Which of 12 crystals of two elements has a longitudinal speed of sound of 5.622 km/s, within 0.200 km/s? The longitudinal speed of sound is calculated for one candidate at a time, with PET-OMat-S in UPET 0.3.1.

Each candidate has a known volume per atom. These values come from earlier calculations and are listed below.

| candidate | volume per atom (Å³) |
|---|---|
| AlNi (CsCl type) | 12.02 |
| Sn5C3 (Cm) | 20.89 |
| BSb (wurtzite) | 18.35 |
| CuPt7 (Fm-3m) | 15.17 |
| CrN (I4/mmm) | 8.79 |
| Ni3Pd (P-6m2) | 12.13 |
| Hf2Ta3 (C2/m) | 19.75 |
| HgPt (P4/mmm) | 18.16 |
| MnFe6 (C2/m) | 11.30 |
| FeAs4 (C2/c) | 18.51 |
| ReO3 (ReO3 type) | 13.62 |
| Nb6W (Fmmm) | 17.95 |

A rule from earlier results applies to crystals of two elements. Those with a larger volume per atom mostly have a lower longitudinal speed of sound. So the volume per atom guides the choice.

Candidate one is FeAs4. Its calculated longitudinal speed of sound is 5.301 km/s. That is too low. So a crystal with a smaller volume per atom comes next: Nb6W, whose volume per atom is 17.95 Å³. It gives 4.681 km/s. The result for Nb6W moved away from the target. The rule of thumb failed here. Volume per atom is not all that counts. The search goes on. To raise the value, you take CuPt7, with a smaller volume per atom (15.17 Å³), and obtain 3.850 km/s. This goes against the rule of thumb. CuPt7 moved the result away from the target. Other factors matter besides volume per atom. The search continues. Since the value is below the target, MnFe6 is chosen for its smaller volume per atom of 11.30 Å³. Its result is 5.631 km/s. It meets the tolerance. This crystal is the answer, found after four runs.